At which share of C replaced by N does the density of states near the Fermi level of HfC (rock salt) hit 0.17 states/eV per atom, within 0.01 states/eV per atom? We find out by running PBE calculations in SIESTA. For this study, runs are limited to 0, 25, 75 and 100 %, with nothing in between.

We start at 0 % and get 0.13 states/eV per atom. The starting run used an end-of-range setting, and the result undershot. Only one side is left to try, so 25 % comes next, with a result of 0.17 states/eV per atom. The search ends here after two runs: 25 % gives 0.17 states/eV per atom, within tolerance of the target of 0.17 states/eV per atom.